Among 9 crystals of space group Fmm2 that contain chlorine, one with a volume per atom of 39.56 Å³, within 0.70 Å³, is wanted. Calculations with PBE in Quantum ESPRESSO treat one candidate at a time. The table below lists the mean atomic masses of the candidates, which are already known.

```
candidate,mean atomic mass (u)
Cu2SnP2Cl2,54.09
Cu2PbP2Cl2,66.73
Cu2SiP2Cl2,41.15
Cs2HgPdI3Cl3,105.99
Cd3Br3ClF2,72.27
Cu2GeP2Cl2,47.51
Cs2Au2I3Cl3,114.68
Cd3BrCl3F2,62.39
Cs2Au2Br3Cl3,100.58
```

The choice is guided by a trend seen in earlier results for crystals of space group Fmm2 that contain chlorine. In these, the volume per atom is mostly larger where the mean atomic mass is higher. A first calculation for Cd3BrCl3F2 gives a volume per atom of 29.03 Å³. The value lies below the target. A higher mean atomic mass is called for, and Cs2Au2Br3Cl3, at 100.58 u, gives 35.21 Å³. Too low a result points to a crystal with a higher mean atomic mass. The choice is Cs2Au2I3Cl3, with 114.68 u. It yields 39.21 Å³. This value is close enough to the target of 39.56 Å³. The search among the crystals ends here.